The question is which of 15 crystals of three elements has an effective hole mass equal to 3.1 mₑ to within 0.1 mₑ. Candidates are calculated one after another with PBEsol, using Quantum ESPRESSO. The crystal structures were relaxed beforehand with PBE.

Earlier calculations give the following values of minimum direct gap for the candidates.

| candidate | structure | minimum direct gap (eV) |
|---|---|---|
| NbAlO4 | I4_1/a | 3.03 |
| InBN2 | P3m1 | 0.74 |
| Sr3CaSe4 | Cmmm | 2.11 |
| NbBiO4 | P-4m2 | 0.99 |
| La2ZnO4 | Cmce | 2.18 |
| SiGe3O8 | C2 | 3.59 |
| BaSnF4 | P2_1 | 4.22 |
| KClO3 | R3m | 5.16 |
| ScInN2 | Cm | 1.40 |
| KBrO3 | R3m | 3.84 |
| Mg4HfN4 | P-43m | 2.59 |
| YGaN2 | R-3m | 1.64 |
| CsReSe4 | I4_1/amd | 0.64 |
| MgZnSe2 | P-4m2 | 1.60 |
| ZrTiO4 | P-42_1m | 2.36 |

Among crystals of three elements, a larger minimum direct gap has mostly gone with a larger effective hole mass in earlier results. The next candidate is chosen on this basis.

1. Candidate 1: SiGe3O8. Calculated effective hole mass: 2.9 mₑ.
2. Below target. Selecting a larger minimum direct gap: KBrO3, minimum direct gap 3.84 eV, result 1.9 mₑ.
3. The outcome for KBrO3 does not follow the rule of thumb, so minimum direct gap cannot be the only relevant quantity. The search continues with the remaining candidates. Since the value falls short of the target, the search moves to a larger minimum direct gap. KClO3, at 5.16 eV, gives 3.3 mₑ.
4. To lower the result, BaSnF4 is chosen, whose minimum direct gap is smaller (4.22 eV). Its value is 3.1 mₑ.

With 3.1 mₑ, BaSnF4 fulfils the condition, and the search ends after four runs.